Which of 10 crystals of space group Pm-3m reaches a maximum zone-centre phonon frequency without LO shift of 359.6 cm⁻¹ within 20.0 cm⁻¹? We answer this by calculating each candidate in turn with MACE-MPA-0 in MACE. Previous calculations supply the bulk modulus for each candidate, listed here.

<table>
<tr><th>candidate</th><th>bulk modulus (GPa)</th></tr>
<tr><td>SrEu3O4</td><td>88.00</td></tr>
<tr><td>SnPb3O</td><td>64.25</td></tr>
<tr><td>Ca3ZnO</td><td>44.58</td></tr>
<tr><td>Y3InN</td><td>83.93</td></tr>
<tr><td>Sr3NiO4</td><td>86.50</td></tr>
<tr><td>Hf3MoC4</td><td>311.97</td></tr>
<tr><td>Sc3InO</td><td>92.91</td></tr>
<tr><td>BaB6</td><td>167.43</td></tr>
<tr><td>La3MgO</td><td>52.46</td></tr>
<tr><td>Sc4O</td><td>74.45</td></tr>
</table>

The choice follows a trend in earlier results for crystals of space group Pm-3m: a higher bulk modulus usually comes with a higher maximum zone-centre phonon frequency without LO shift. We begin with La3MgO, which gives 214.9 cm⁻¹. Since the value lies below the target, we choose a higher bulk modulus and calculate Sc3InO (92.91 GPa), which gives 361.5 cm⁻¹. That matches the target of 359.6 cm⁻¹, and the search stops after two runs.